For CdSiP2 (I-42d), I searched for the biaxial strain in the (001) plane that gives a strain normal to the plane of -0.8 % within 0.2 %, using calculations with HSE06 in the unnamed plane-wave code. Runs were possible only at -1.5, -0.75, +0.75 and +1.5 %, so I had to choose from these values.

I began with a run at +1.5 %, which gave -1.8 %.

The value so far was too low. Since a crystal that is stretched in a plane usually gets thinner across it, I moved to +0.75 %, which gave -0.9 %. The result is within the tolerance, which ended the search after two runs.